Adjusting the biaxial strain in the (0001) plane to set the density of YSc (WC type)

For YSc (WC type), the aim was to find the biaxial strain in the (0001) plane at which the density came to 3.96 g/cm³, to within 0.02 g/cm³. This was done by calculations with SCAN, using VASP. Only the settings -2.4, -1.2, 0, +1.2 and +2.4 % were open to calculation.

The search began at 0 %, where the value came out at 3.84 g/cm³. The current result was too low. As stretching a crystal usually lowers its density, the setting was moved to -2.4 %, where the value came out at 3.99 g/cm³.

Because the target fell between the results obtained at -2.4 % and 0 %, the following run was made at -1.2 %. It gave 3.91 g/cm³. No setting met the tolerance. The target of 3.96 g/cm³ fell between the results for the adjacent settings -2.4 % and -1.2 %, of which -2.4 % came closer with 3.99 g/cm³. Linear interpolation placed the target at about -1.9 %.